Among 14 crystals of two elements, the one with a volume per atom of 12.31 Å³, within 0.80 Å³, is sought. The volume per atom is calculated with PET-MAD-S 1.6+D3(BJ) in UPET 0.3.1 for one candidate at a time.

For all candidates, the mean atomic mass is available in advance, as listed below.

```
candidate        mean atomic mass (u)
Sc2O3 (P-3m1)                    27.6
Ba2S3 (I4_1md)                   74.2
CaO2 (I4/mmm)                    24.0
MgS (rock salt)                  28.2
SiBr4 (P2_1/c)                   69.5
MgS (wurtzite)                   28.2
SiC (R3m)                        20.0
GeC (P6_3mc)                     42.3
AlN (rock salt)                  20.5
P2S3 (P2_1/c)                    31.6
AlF3 (R-3c)                      21.0
Si3N4 (Fd-3m)                    20.0
SnCl4 (P2/c)                     52.1
CO2 (P4_12_12)                   14.7
```

Among crystals of two elements, earlier results show that the volume per atom is mostly larger where the mean atomic mass is higher. The candidates are chosen with this in mind.

The search starts with AlN, which gives 8.12 Å³.

The last result falls short of the target. A candidate with a higher mean atomic mass is therefore calculated: MgS (rock salt) (28.2 u), which yields 17.33 Å³.

From the last two results, a linear estimate points to a mean atomic mass of roughly 24.0 u. Among those left, CaO2 is closest with 24.0 u. It returns 11.90 Å³.

This crystal is therefore accepted as the one looked for, and the search is concluded.